# Picking out one of the crystals that contain manganese by its density

Here 16 crystals that contain manganese are screened for a density of 9.855 g/cm³, with a tolerance of 0.400 g/cm³, by calculating one candidate after the other with PBE in GPAW. For all candidates the mean atomic mass is known in advance, as shown in the following table.

```
candidate	mean atomic mass (u)
Mn2HgS3 (Imm2)	67.8
Ba3SrMn4O12 (P-3m1)	45.6
V2Mn (CdI2 type)	52.3
MnFe2Pt3 (P2/m)	125.3
MnPd3 (Cu3Au type)	93.5
MnZnS2 (P3m1)	46.1
MnAlPtSn (F-43m)	98.9
MnFeNi3Pt3 (P4mm)	109.0
MnS2 (Fd-3m)	39.7
MnCr3GaSn (P4mm)	66.6
LaMnSi (P4/nmm)	74.0
MnGaNiSn (F-43m)	75.5
MgMn4O8 (F-43m)	28.6
MnFeNi3Pd3 (P4mm)	75.8
MnPt (CsCl type)	125.0
NaMnSb (P4/nmm)	66.6
```

Earlier results for crystals that contain manganese show that those with a higher mean atomic mass mostly have a higher density, which helps guide the choice of the next candidate.

For the first candidate, Mn2HgS3, the calculated density is 4.753 g/cm³.

Being too low, this calls for a candidate with a mean atomic mass that is higher. MnFeNi3Pt3, at 109.0 u, gives 13.627 g/cm³.

Following a linear estimate based on the last two results, a mean atomic mass near 91.5 u should hit the target. Among the candidates left, MnPd3 (93.5 u) is nearest and gives 10.299 g/cm³.

That is too high, so the next candidate should have a mean atomic mass that is lower: MnFeNi3Pd3, with 75.8 u. It gives 9.587 g/cm³.

Since this meets the target value 9.855 g/cm³, the search is finished.